Calculations with PBEsol in the unnamed code are used to search 14 crystals that contain boron for an effective hole mass of 1.78 mₑ, within 0.06 mₑ. One candidate is calculated at a time.

Values of the band gap from earlier calculations are available for all candidates and are tabulated below.

```
candidate,band gap (eV)
Al3BAs2P2 (Fmm2),0.81
B6P5N (P31m),0.75
AlGaBP3 (P3m1),0.77
AlB3As2P2 (Fmm2),0.51
BN (zinc blende),4.30
B3SbAsP (P3m1),0.37
GaB2SbAs2 (P3m1),0.30
B4SbAsP2 (Cm),0.51
Al2InB2N5 (R3m),0.97
Al5B3N8 (Pm),3.79
ScIn2BN4 (Cm),0.65
YSc4BN6 (P3m1),0.99
SnPbB2O6 (R-3),3.26
Ga7BN8 (Pm),2.18
```

Within crystals that contain boron, earlier results show a larger effective hole mass for most of those with a larger band gap. This serves as a guide in choosing among the candidates.

Starting with B4SbAsP2, the calculation yields an effective hole mass of 0.26 mₑ. The result lies below the target, so SnPbB2O6 is taken next because of its larger band gap of 3.26 eV. It gives 1.81 mₑ. This crystal matches the target of 1.78 mₑ within the tolerance. The search ends after two runs.